To determine the thickness of a film with (001) faces at which CaSe (rock salt) attains a mean nearest-neighbour distance of 2.9442 Å, within 0.0010 Å, a series of SevenNet-0 calculations was carried out in SevenNet. Only the settings 5.9, 8.8, 11.8 and 14.7 Å can be examined, as the runs are restricted to these values.

Starting at 8.8 Å, the calculation gives 2.9395 Å. To learn how the value responds, a second run at 11.8 Å follows the first, too low, result. It gives 2.9437 Å. This lies within the tolerance, and the search ended there.